This search looked among 10 films that contain nitrogen for one with an ionisation energy of 6.0 eV, within 0.1 eV. Candidates were calculated one after another using PBEsol in GPAW.

Before the search, the mean nearest-neighbour distance of each candidate was already known from earlier calculations:

```
candidate        crystal structure    film  mean nearest-neighbour distance (Å)
InAlN2(010)                 Pna2_1   6.6 Å                                1.902
ScAlN2(110)                 P4/mmm   8.6 Å                                2.067
KCSN(010)                     Pbcm   9.9 Å                                1.703
Ge2PNO(010)                     Cc  12.4 Å                                1.899
AlIn2P2N(11-20)               P3m1   3.8 Å                                2.184
ZnSnN2(11-20)                 P3m1   5.1 Å                                1.967
Ge2N2O(010)                 Cmc2_1  11.6 Å                                1.792
ZnSiN2(11-20)                  R3m   4.6 Å                                1.746
MgGeN2(11-20)                 R-3m   7.4 Å                                2.000
Al3AsPN(11-20)                P3m1   7.3 Å                                2.113
```

Candidates were chosen using a trend seen in earlier results for films that contain nitrogen, where a larger mean nearest-neighbour distance mostly came with a lower ionisation energy.

The search began with MgGeN2(11-20), whose ionisation energy came out as 4.3 eV. The value fell short of the target, so the search moved to a smaller mean nearest-neighbour distance, taking KCSN(010) (1.703 Å). It gave 6.0 eV. The search ended here, since this crystal was the one being looked for.